Calculations with PET-OMat-S, performed in UPET, are used to determine the pressure at which TiCo (CsCl type) attains a volume per atom of 13.24 Å³, to within 0.04 Å³. The set of settings at which calculations were possible is limited to 0, 4, 8 and 12 GPa.

A first run is made at 12 GPa, giving 12.38 Å³. At this stage the result is too low. It is known that pressure lowers the volume per atom, and the search therefore moves to 4 GPa. This setting gives 12.92 Å³. A straight line through the preceding two runs meets the target at approximately −0.7 GPa. Since 0 GPa is the nearest setting available, the calculation is made there, giving 13.26 Å³. This lies within the tolerance around the target of 13.24 Å³, and the search ends after three runs.